Dependence of the density of states near the Fermi level of ZrV2 (cubic Laves) on the biaxial strain in the (001) plane and choice of a working point

The aim of this experiment is to find the biaxial strain in the (001) plane at which ZrV2 (cubic Laves) has a density of states near the Fermi level of 1.743 states/eV per atom, with a tolerance of 0.010 states/eV per atom. The runs use AM05 in SIESTA 5.4.2. Calculations are available only at the following settings: -3.6, -2.4, -1.2 and 0 %.

Starting at 0 %, the result is 1.940 states/eV per atom. The value obtained at the extreme setting used first is too high. This leaves only the settings on one side to be examined, beginning with -1.2 %, for which the calculation gives 1.912 states/eV per atom. The last step went the right way but not far enough, so the next run is at -2.4 %, further on. It gives 1.839 states/eV per atom. From the last two results a linear estimate of -4.0 % follows. The nearest available setting to this is -3.6 %, which gives 1.740 states/eV per atom. That is within the tolerance, and no further run is needed.

All runs of this procedure are summarised in the following table, in chronological order.

| strain (%) | DOS within 0.2 eV of the Fermi level (states/eV per atom) |
|---|---|
| 0 | 1.940 |
| -1.2 | 1.912 |
| -2.4 | 1.839 |
| -3.6 | 1.740 |